This section searches 11 crystals that contain tin for one with a band gap of 2.98 eV. A deviation of 0.20 eV is allowed. Each candidate is calculated separately with MS2 in GPAW. A relaxation with PBEsol was done first. The calculations here use the resulting structures. The table below shows the known mean atomic mass of each candidate.

```json
[
  {"candidate": "Si2Sn", "structure": "P6/mmm", "mean atomic mass (u)": 58.3},
  {"candidate": "SrZr2SnO6", "structure": "P4/mmm", "mean atomic mass (u)": 48.5},
  {"candidate": "NiAuPdSn", "structure": "P3m1", "mean atomic mass (u)": 120.2},
  {"candidate": "MgSnSe2", "structure": "R-3m", "mean atomic mass (u)": 75.2},
  {"candidate": "Ti2GeSnO8", "structure": "R3m", "mean atomic mass (u)": 34.6},
  {"candidate": "Si3Ge2SnC2", "structure": "Amm2", "mean atomic mass (u)": 46.5},
  {"candidate": "Si3SnO8", "structure": "C2/m", "mean atomic mass (u)": 27.6},
  {"candidate": "Si6GeSn", "structure": "P3m1", "mean atomic mass (u)": 45.0},
  {"candidate": "Ge2SnTe3", "structure": "Immm", "mean atomic mass (u)": 107.8},
  {"candidate": "Cu2ZnSnSe4", "structure": "I-4", "mean atomic mass (u)": 78.4},
  {"candidate": "Rb2SnCl6", "structure": "Fm-3m", "mean atomic mass (u)": 55.8}
]
```

We use a trend to guide the search. For crystals that contain tin, earlier results link a higher mean atomic mass to a smaller band gap in most cases.

The first candidate is Ti2GeSnO8. Its band gap comes out as 4.07 eV.

This result is too high. So the next candidate should have a higher mean atomic mass. I chose Rb2SnCl6, with a mean atomic mass of 55.8 u. It gives 3.04 eV.

This crystal meets the target. No further candidates need to be checked.